The question here is simple: which biaxial strain in the (100) plane gives TiSi (Cmmm) a minimum optical phonon frequency of 171 cm⁻¹, to within 4 cm⁻¹? We answer it step by step with PBEsol calculations in VASP. You cannot pick any setting you like, though. A run can be carried out at -2.4, -1.2, 0, +1.2 and +2.4 % only.

A first run at 0 % returns 145 cm⁻¹.

The value is too low, but with only one run we do not yet know which direction to take. A second run at -1.2 % gives 168 cm⁻¹.

That falls within the tolerance, and the search is complete.